Which of these 15 crystals that contain gallium has an effective electron mass of 0.11 mₑ, within 0.02 mₑ? We'll check them one by one, using mBJ in VASP 6.6.1. One thing to know: the crystal structures came from an earlier relaxation with PBEsol.

We already know the minimum direct gap of each candidate from earlier calculations. Here they are.

| candidate | structure | minimum direct gap (eV) |
|---|---|---|
| AlGa3SbAs3 | Pm | 0.704 |
| GaInCu2O4 | P-3m1 | 1.912 |
| GaN | wurtzite | 3.118 |
| Ga2In2SbAs3 | Pm | 0.328 |
| GaAl3N4 | P3m1 | 4.390 |
| AlGaInSb3 | P3m1 | 0.511 |
| Ga4SbAs2P | P-42m | 1.023 |
| ScGaN2 | R-3m | 3.757 |
| AlGa2N3 | P6_3mc | 3.638 |
| SrGa2O4 | Cc | 5.180 |
| ScAl2GaN4 | P2/m | 2.834 |
| AlGaCdS4 | I-4 | 3.724 |
| MgGa2GeN4 | Pmm2 | 2.261 |
| Al2Ga2Bi2Se9 | Pbam | 1.101 |
| Mg2AlGa3O8 | R-3m | 5.663 |

Earlier results for crystals that contain gallium show a pattern. Those with a larger minimum direct gap mostly have a larger effective electron mass. We use that to pick the next candidate.

For GaAl3N4, the effective electron mass is 0.32 mₑ. That's our starting point. Too high. So next we want a smaller minimum direct gap. That's MgGa2GeN4, at 2.261 eV. It gives 0.26 mₑ. The value is too high, so we move to a smaller minimum direct gap. We take Ga4SbAs2P (1.023 eV) and get 0.12 mₑ. This crystal fits. The search ends here.